We want to find the pressure that brings the width of the top valence band of CdS (wurtzite) to 1.83 eV, within 0.04 eV. The width of the top valence band is calculated with PBEsol, using the unnamed plane-wave code. Runs are possible at -2, -1, 0, 2.1, 4.5, 9, 15, 22.5 and 30 GPa and at no other setting.

We start at 0 GPa, which gives 1.74 eV. This is too low, and one run alone does not show which way to go, so a second run is made at 2.1 GPa. It gives 1.84 eV. That is within the accepted range of the target, so the search finishes here. By interpolation between the runs, the setting for exactly 1.83 eV is about 1.89 GPa.